Suppose we want a crystal with a density of 6.68 g/cm³, give or take 0.10 g/cm³, among 15 crystals that contain oxygen. We calculate the density of the candidates one by one with vdW-DF-cx, using SIESTA 5.4.2. The table below gives the known mean atomic mass of each candidate.

```
candidate          structure  mean atomic mass (u)
Li2IrO3                 C2/m                  42.3
BaSrNb2O6              Fm-3m                  50.7
InBrO                   Pmmn                  70.2
SrZrO3                  Imma                  45.4
SrZrO3      cubic perovskite                  45.4
PbTiO3      cubic perovskite                  60.6
TiGa3O6                   R3                  35.3
P2SeO2                I4/mmm                  34.6
Ba3ZrSn2O9              Cmmm                  59.0
Ba2LaRuO6                P-1                  61.1
SiO2                I4_1/amd                  20.0
Rb3TaO8                I-42m                  47.1
SrTiO3                   R-3                  36.7
Cr3GaO                 Pm-3m                  48.3
ScFeBi2O6               C2/m                  61.5
```

To choose among the candidates, we relied on a trend seen in earlier results for crystals that contain oxygen: a higher mean atomic mass mostly goes with a higher density.

Our first choice is TiGa3O6, with a calculated density of 5.71 g/cm³. The result is below the target. Following the rule of thumb, we turn to a higher mean atomic mass and try SrZrO3 (Imma) (45.4 u), which gives 5.41 g/cm³. With SrZrO3 (Imma), the value went the wrong way, contrary to what the rule of thumb suggests. Evidently the mean atomic mass alone does not decide the outcome. We carry on. We need to bring the value up, so the next crystal should have a higher mean atomic mass. We pick Ba3ZrSn2O9 (59.0 u) and get 6.71 g/cm³. That matches the target of 6.68 g/cm³, and so this crystal is the one sought. The search took three runs in total.